We determine the biaxial strain in the (100) plane at which the density of Si2GeO6 (C2) reaches 3.121 g/cm³ within 0.005 g/cm³, using rigid-ion Morse calculations in LAMMPS 22 Jul 2025. Calculations are available only at the following settings: -2.25, -1.5, -0.75 and 0 %.

The first run, at −0.75 %, gives 3.054 g/cm³.

The result so far is too low. Given that stretching a crystal usually lowers its density, −2.25 % is chosen next and yields 3.119 g/cm³. This lies within the tolerance, and the search ends.